## Search among crystals of space group R-3m for a target Fermi velocity

The question addressed was which of 14 crystals of space group R-3m would have a Fermi velocity of 3.004 ×10⁵ m/s with a tolerance of 0.200 ×10⁵ m/s. Calculations with LDA in FLEUR were performed on one candidate at a time. The calculations used structures that had previously been relaxed with PBE.

The candidates are listed below together with their mean atomic mass, which was known in advance.

<table>
<tr><th>candidate</th><th>mean atomic mass (u)</th></tr>
<tr><td>CoNiO2</td><td>37</td></tr>
<tr><td>Hg2TeS</td><td>140</td></tr>
<tr><td>CoPdO2</td><td>49</td></tr>
<tr><td>MnCuTe2</td><td>93</td></tr>
<tr><td>TiAl</td><td>37</td></tr>
<tr><td>MgFeO2</td><td>28</td></tr>
<tr><td>Hg2BiBr</td><td>173</td></tr>
<tr><td>CoPtO2</td><td>72</td></tr>
<tr><td>ZrVC2</td><td>42</td></tr>
<tr><td>TiMoC2</td><td>42</td></tr>
<tr><td>Cd3Pb</td><td>136</td></tr>
<tr><td>KDyS2</td><td>66</td></tr>
<tr><td>NiPt</td><td>127</td></tr>
<tr><td>HfMoC2</td><td>75</td></tr>
</table>

In earlier results for crystals of space group R-3m, crystals whose mean atomic mass was higher mostly also had a higher Fermi velocity. Candidates were chosen with this in mind.

The first candidate was KDyS2, whose Fermi velocity came out as 0.176 ×10⁵ m/s.

The value lay below the target, so the search moved to a higher mean atomic mass. For NiPt, with 127 u, the calculation gave 3.089 ×10⁵ m/s.

This result identified the crystal that had been sought, after two runs.